Finding the right share of Ni replaced by Co for the density of Ni3BrCl5 (Cm)

You wanted to know what share of Ni replaced by Co brings the density of Ni3BrCl5 (Cm) to 3.907 g/cm³, give or take 0.005 g/cm³. I ran rev-vdW-DF2 calculations in VASP to find out. The set-up only allows runs at 0, 33.3, 66.7 and 100 %, so I can't check any intermediate values.

The first run, at 100 %, gave 3.872 g/cm³. The opening run took the setting at one limit of the range and fell short. Every remaining candidate therefore lay on one side, and 66.7 % came next, giving 3.909 g/cm³. That falls within the tolerance, so no further runs were needed.